The goal was to identify which of 14 crystals of space group Pm-3m has a longitudinal speed of sound of 4.26 km/s to within 0.20 km/s. For this purpose, the longitudinal speed of sound was calculated with LDA in CP2K, one candidate after another. Each candidate's mean atomic mass was known beforehand and is given in the table below.

```
candidate  mean atomic mass (u)
SnPb3S4                     109
ScAl3N4                      23
Ca3ZnO4                      31
CaB6                         15
Al4AsP3                      34
Sc3SnB                       53
Cr3InN                       57
Sn3PbS4                      86
ZnCo3C                       51
Ca3PCl3                      37
Ca4Te3Se                     78
Ca3AsCl3                     43
Sc3AlN4                      27
As                           75
```

The choice of candidates was guided by earlier results for crystals of space group Pm-3m, in which a higher mean atomic mass mostly goes together with a lower longitudinal speed of sound.

The initial calculation, for Al4AsP3, gives 6.90 km/s. As the value lies above the target, the search continued with As, which has a higher mean atomic mass of 75 u and gives 4.84 km/s. A straight line through the last two results puts the target at a mean atomic mass of about 87 u. Of the candidates left, Sn3PbS4 comes nearest, with 86 u. It gives 4.32 km/s. With agreement within the tolerance, this crystal is the one sought, found after three runs.